Using PBEsol in VASP, we look for the strain along [110] under uniaxial stress at which the mean nearest-neighbour distance of Ca2Au2Pb (P4/mbm) equals 2.9374 Å to within 0.0007 Å. Keep in mind that calculations are available only at -1, 0, +1 and +2 %, so the answer has to be one of these settings.

We start at 0 % and obtain 2.9335 Å. So far the result is too low. Recall that stretching a crystal usually moves its atoms apart. Following that, we try +1 % next and obtain 2.9373 Å. The target is met within the tolerance, and the search is complete.